## Searching crystals of 5 elements for a target estimated Vickers hardness

Using PET-OMat-S+D3(BJ) in UPET, we look through 13 crystals of 5 elements one by one for an estimated Vickers hardness of 4.14 GPa, within 0.10 GPa.

The formation energy of each candidate is already known from earlier calculations and is listed below.

<table>
<tr><th>candidate</th><th>structure</th><th>formation energy (eV/atom)</th></tr>
<tr><td>AlGaIn2Sb3As</td><td>Amm2</td><td>−0.082</td></tr>
<tr><td>AlGaIn4As3P3</td><td>Cm</td><td>−0.231</td></tr>
<tr><td>Ga2In2Sb2AsP</td><td>Pm</td><td>−0.099</td></tr>
<tr><td>Ga4In4Sb4As3P</td><td>P3m1</td><td>−0.132</td></tr>
<tr><td>Ga2B2Sb2AsP</td><td>Pm</td><td>0.177</td></tr>
<tr><td>AlGa2In2AsP4</td><td>Cm</td><td>−0.317</td></tr>
<tr><td>Al3In3Sb2As3P</td><td>P31m</td><td>−0.196</td></tr>
<tr><td>Al2GaInSb2As2</td><td>Pm</td><td>−0.121</td></tr>
<tr><td>Al2Ga2In2Sb5As</td><td>Pm</td><td>−0.067</td></tr>
<tr><td>AlGaIn3AsP4</td><td>Cm</td><td>−0.281</td></tr>
<tr><td>AlGa3InAsP4</td><td>Cm</td><td>−0.363</td></tr>
<tr><td>AlIn3SbAsP2</td><td>Pm</td><td>−0.148</td></tr>
<tr><td>Al2In2SbAsP2</td><td>Pm</td><td>−0.214</td></tr>
</table>

In earlier work on crystals of 5 elements, the estimated Vickers hardness has generally been lower where the formation energy is higher, so we pick candidates with that in mind.

We start with Ga2In2Sb2AsP, which gives 3.80 GPa.

The result is too low. Choosing a lower formation energy, we take Ga4In4Sb4As3P, whose formation energy is −0.132 eV/atom, and get 3.93 GPa.

From a straight line through the last two results, the formation energy we want is about −0.185 eV/atom. The nearest remaining candidate is Al3In3Sb2As3P (−0.196 eV/atom), giving 4.20 GPa.

That makes this the crystal we were after, and the search is complete.